Selection from crystals that contain silicon on the basis of minimum optical phonon frequency

The aim was to find which of 12 crystals that contain silicon has a minimum optical phonon frequency of 25.3 cm⁻¹ to within 5.0 cm⁻¹. Candidates were calculated one after another with tblite 0.8.0 at the GFN1-xTB level. Below, the bulk modulus known from earlier calculations is tabulated for each of the candidates.

```
candidate  structure  bulk modulus (GPa)
Si5SnC4          R3m               172.6
TaSi5C6           Pm               188.6
TiSi3C4         Amm2               183.0
Si14GeSn       P-42m                82.7
SiGe11            Cm                68.1
Si4Ge7Sn3        R3m                66.4
Si3Sn           R-3m                82.0
Si3Sn          P-4m2                80.4
Si5GeSn2         R3m                69.8
TiSi3C4        P-4m2               184.8
Si7Ge5          P3m1                77.6
SiSn           P-6m2                69.1
```

Candidates were selected with the help of earlier results for crystals that contain silicon, which show that a higher bulk modulus mostly coincides with a higher minimum optical phonon frequency.

The search was started with TaSi5C6, giving 101.7 cm⁻¹. The result lay above the target. Accordingly, a candidate with a lower bulk modulus was selected, namely Si3Sn (R-3m) (82.0 GPa), which gave 52.0 cm⁻¹. Since the value exceeded the target, Si4Ge7Sn3, with a lower bulk modulus of 66.4 GPa, was calculated next, yielding 24.4 cm⁻¹. Agreement within the tolerance was thereby obtained, and the search among the crystals was ended after three runs.